## Determination of the biaxial strain in the (001) plane that yields a target minimum direct gap in Mg4ZnO5 (I4/mmm)

We determine the biaxial strain in the (001) plane at which the minimum direct gap of Mg4ZnO5 (I4/mmm) reaches 4.316 eV to within 0.010 eV, using SCAN+rVV10 calculations performed with VASP. Prior to these calculations, all structures had been relaxed using r2SCAN. The set of settings at which runs were possible comprises -1.2, 0, +1.2 and +2.4 % and no others.

At 0 %, the first result is 4.405 eV. Because the value is too high and one run alone does not reveal which way to proceed, a second calculation at +1.2 % is carried out. It returns 4.314 eV. With this result inside the tolerance, the search is complete after two runs in total. An interpolation between the calculated points places exactly 4.316 eV at about +1.17 %.